Target: strain normal to the plane of 1.4 % for Sc2AlN3 (I4/mmm), within 0.1 %. Setting to vary: biaxial strain in the (110) plane. Calculations with PET-OMat-S+D3(BJ) in UPET 0.3.1. We can compute at -2.4, -1.2, +1.2 and +2.4 % and at no other settings.

Initial setting −1.2 %. Got 0.7 %.

So far the value is too low. We know that a crystal that is stretched in a plane usually gets thinner across it. That points to −2.4 %, which gives 1.4 %.

This is within the tolerance of the target. The search ends.